**Screening films that contain oxygen for a given ionisation energy**

The search looks among 11 films that contain oxygen for one with an ionisation energy of 6.524 eV, within 0.100 eV. Each candidate is calculated in turn with HSE06@PBE in GPAW. Before the calculations, all structures were relaxed with PBEsol. The table lists the candidates with their band gap. The values come from earlier calculations.

| candidate | crystal structure | film | band gap (eV) |
|---|---|---|---|
| SnO2(001) | rutile | 4.8 Å | 2.02 |
| HfWN2O2(010) | Pc | 15.1 Å | 2.86 |
| AlInO3(11-20) | R3m | 9.7 Å | 2.96 |
| LaBiSe2O(100) | P4/nmm | 8.2 Å | 1.52 |
| In2O3(0001) | R-3c | 7.2 Å | 3.01 |
| SiGeO4(001) | C2 | 19.0 Å | 4.74 |
| LaTaSi2O8(100) | I-4m2 | 6.9 Å | 5.09 |
| Al2O3(11-20) | R3m | 4.5 Å | 4.63 |
| GaHO2(010) | Pnma | 4.5 Å | 4.57 |
| YAlO3(11-20) | R-3c | 10.5 Å | 5.80 |
| Sr2InPO6(110) | Fm-3m | 10.9 Å | 1.82 |

For films that contain oxygen, earlier results link a larger band gap with a higher ionisation energy in most cases. The choice of the next candidate followed this rule.

The first calculation, for GaHO2(010), gives 9.861 eV. This exceeds the target. Sr2InPO6(110) is chosen next, since its band gap of 1.82 eV is smaller. The result is 6.516 eV. This crystal is the one sought. The search needed two runs in total.